Identification of a crystal with a target effective electron mass among crystals that contain scandium

Calculations with RPBE in VASP 6.6.1 are used to search 9 crystals that contain scandium for one with an effective electron mass of 0.297 mₑ, within 0.020 mₑ. Only one candidate is calculated at a time. All structures used here had been relaxed beforehand, with PBEsol. Earlier calculations give the band gap of the candidates, which is tabulated below.

| candidate | band gap (eV) |
|---|---|
| YScHf2O7 (C2) | 4.84 |
| ScAlIn2O6 (R3) | 2.79 |
| YSc2Al2N5 (R-3m) | 0.46 |
| LaYSc2O6 (R3) | 4.23 |
| Sc5GaN6 (C2/m) | 0.36 |
| Y2ScAlIn4N8 (P3m1) | 0.95 |
| YSc2In2N5 (R-3m) | 1.38 |
| ScInN2 (C2/m) | 1.53 |
| Y6ScGaN8 (C2/m) | 0.38 |

Among crystals that contain scandium, a larger band gap has mostly been found to go with a larger effective electron mass. The choice of candidates is guided accordingly.

The first candidate chosen is LaYSc2O6. Its effective electron mass is calculated as 1.642 mₑ.

Since the result exceeds the target, the next candidate should have a smaller band gap. Sc5GaN6 is chosen (0.36 eV), and 0.275 mₑ is obtained.

A straight line through the last two results puts the target at a band gap of about 0.42 eV. Of the remaining candidates, Y6ScGaN8 comes nearest (0.38 eV), and it gives 0.213 mₑ.

The result for Y6ScGaN8 has moved away from the target, contrary to the rule of thumb, so the band gap is evidently not all that matters. The search is nevertheless continued. A value below the target calls for a crystal with a larger band gap. The choice falls on YSc2Al2N5 (0.46 eV), which yields 0.308 mₑ.

The crystal sought has thus been found, after four runs.